**A target Fermi velocity among crystals of the Cu3Au type**

This exercise looks for a Fermi velocity of 8.661 ×10⁵ m/s, within 0.500 ×10⁵ m/s, among 14 crystals of the Cu3Au type. Candidates are run one after the other with AM05 in Quantum ESPRESSO. For each candidate the volume per atom is already known from previous calculations, as shown below.

```
candidate  volume per atom (Å³)
ZnGa3                    16.539
Li3Si                    15.065
Ag3Pt                    16.085
Ir3Si                    13.539
ZnAg3                    15.932
Mg3In                    22.340
ZnPt3                    14.447
FePd3                    14.027
InPt3                    15.853
ZnAl3                    15.634
Cu3Au                    12.765
Mg3Al                    20.785
VPt3                     14.371
CdPt3                    15.653
```

Within crystals of the Cu3Au type, earlier results show that the Fermi velocity is mostly higher when the volume per atom is larger. Candidates are chosen with this in mind. The first candidate is Mg3Al. Its Fermi velocity comes out as 10.079 ×10⁵ m/s. This is too high, so the next candidate has a smaller volume per atom: ZnGa3, with 16.539 Å³. It gives 15.516 ×10⁵ m/s. Against expectation, ZnGa3 moved the result away from the target. The volume per atom alone does not decide, and the search continues. Since the value is above the target, the next choice is Cu3Au, whose volume per atom is smaller at 12.765 Å³. The result is 8.601 ×10⁵ m/s. The search ends with this crystal, which meets the target after three runs.